The question here is which of 15 crystals of space group C2 has a minimum direct gap of 1.73 eV, within 0.20 eV. The minimum direct gap is calculated with r2SCAN in the unnamed code, one candidate at a time.

Earlier calculations provide the volume per atom of each candidate, and we list these values here.

\begin{tabular}{lr}
\hline
candidate & volume per atom (Å³) \\
\hline
LuYTa2O8 & 12.043 \\
SnC3O8 & 9.347 \\
In2Au2SeS3 & 25.529 \\
TiSiO4 & 17.504 \\
Li4HfCO6 & 10.759 \\
LuInSi2O7 & 12.253 \\
Au4Br3N3 & 20.265 \\
Al3Ga2P5 & 20.445 \\
AlPSe2S2 & 24.857 \\
LuScSi2O7 & 11.971 \\
Si5Sn7 & 28.307 \\
Cd6TeS5 & 26.823 \\
Ge2CO6 & 11.091 \\
Mg2Ge2Sb3P & 28.752 \\
YSc4InN6 & 12.145 \\
\hline
\end{tabular}

The choice is guided by a trend seen in earlier results for crystals of space group C2: a larger volume per atom mostly comes with a smaller minimum direct gap.

Starting with Li4HfCO6, we obtain 5.03 eV. This is too high, so we turn to a crystal with a larger volume per atom: AlPSe2S2, with 24.857 Å³. It gives 2.13 eV. From a linear estimate based on the last two candidates, a volume per atom of about 26.802 Å³ should meet the target. The nearest remaining crystal is Cd6TeS5, with 26.823 Å³, and its result is 1.29 eV. A straight line through the last two results puts the target at a volume per atom of about 25.793 Å³. Of the remaining candidates, In2Au2SeS3 comes nearest with 25.529 Å³, and it gives 1.82 eV. This crystal is the one we were looking for, found after four runs.